## Finding the strain along [1-100] under uniaxial stress that gives Zn3AlInO6 (R3m) a chosen volume per atom

The question now is at which strain along [1-100] under uniaxial stress the volume per atom of Zn3AlInO6 (R3m) reaches 11.49 Å³, to within 0.01 Å³. I answer it with PBEsol calculations in SIESTA. For this question I work with the settings -3.6, -2.4, -1.2 and 0 % only, because those are the ones at which a run can be done.

Starting at 0 %, I find 11.53 Å³. Since the value is too high and stretching a crystal usually gives it more volume, I shift to -1.2 %. The result there is 11.49 Å³. The result lies within the tolerance of the target, so I am done after two runs.